We have 11 crystals of two elements and want the one whose shear modulus is 26 GPa, within 5 GPa. Each candidate gets its own PBEsol calculation in VASP 6.6.1, one after another. Each candidate's mean nearest-neighbour distance is already known from earlier calculations, and the table below lists them:

```
candidate  structure  mean nearest-neighbour distance (Å)
V3Sn           Pm-3n                                 2.52
CoSn       CsCl type                                 2.69
Ge2C        I4_1/amd                                 2.04
ZnTe          P6_422                                 2.66
Si3N4         P6_3/m                                 1.74
In2Cd           C2/m                                 3.14
CdTe       NiAs type                                 3.02
Al2Os         I4/mmm                                 2.60
LaBr3         P6_3/m                                 3.06
K3Ba           Fm-3m                                 4.45
MnAl2         P4/mmm                                 2.48
```

Earlier results for crystals of two elements show that a larger mean nearest-neighbour distance mostly goes with a lower shear modulus, and we use that to pick the next candidate.

1. The first candidate is MnAl2, with a shear modulus of 78 GPa.
2. We're above the target, so we pick In2Cd, whose mean nearest-neighbour distance of 3.14 Å is larger. That gives 4 GPa.
3. A straight line through the last two results puts the target at a mean nearest-neighbour distance of about 2.94 Å. Among the candidates left, CdTe comes nearest with 3.02 Å, and it gives 11 GPa.
4. We're below the target, so we pick ZnTe, whose mean nearest-neighbour distance of 2.66 Å is smaller. That gives 29 GPa.

That settles it: this crystal is the one we were looking for.